Searching crystals that contain germanium for a target band gap

Target: a band gap of 6.08 eV, tolerance 0.10 eV, among 8 crystals that contain germanium. The calculations use HSE06@PBE in GPAW and treat one candidate at a time. Structure relaxation precedes these calculations and uses r2SCAN. The table gives the known mean atomic mass of each candidate.

| candidate | structure | mean atomic mass (u) |
|---|---|---|
| Ge3N4 | P6_3/m | 39 |
| Ge2PbTe2Se | Cm | 114 |
| Si3GeO8 | Pmmm | 24 |
| Ag2GePbTe4 | Ama2 | 126 |
| Ge2SnSe3 | Cm | 83 |
| HfSi4GeN8 | Pm | 34 |
| Si2Ge | I-4m2 | 43 |
| MgGe2SnN4 | Cm | 43 |

Earlier results on crystals that contain germanium guide the selection. Where the mean atomic mass is higher, the band gap is mostly smaller. The first candidate is MgGe2SnN4, with a band gap of 1.60 eV. The result stays under the target. The next candidate, Si3GeO8, has a lower mean atomic mass (24 u) and gives 6.12 eV. This is the crystal sought. The search takes two runs in all.